The question is which of these 9 crystals that contain sodium has an effective electron mass of 0.55 mₑ, within 0.01 mₑ. The effective electron mass is calculated with PBE+D3(BJ) in CP2K, one candidate at a time. Earlier calculations give the minimum direct gap for every candidate, listed below.

```
candidate                  minimum direct gap (eV)
NaLaSO (P4/nmm)                                3.2
BaNa2S2 (P-3m1)                                2.9
NaBCl4 (Cmcm)                                  5.8
Na2Te (antifluorite)                           2.2
NaMgF3 (cubic perovskite)                      6.5
NaLi7O4 (P-43m)                                4.7
Na3SbO4 (I-43m)                                2.4
Cs2NaAlCl6 (Fm-3m)                             3.9
NaIF2 (R-3m)                                   2.5
```

Among crystals that contain sodium, a larger minimum direct gap has mostly gone with a larger effective electron mass in earlier results, so the next candidate is chosen accordingly.

I started with NaBCl4 and got an effective electron mass of 0.48 mₑ.

Since the value falls short, a candidate with a larger minimum direct gap comes next. That is NaMgF3 (6.5 eV), which gives 0.55 mₑ.

That is within the tolerance, so this crystal is the one being looked for.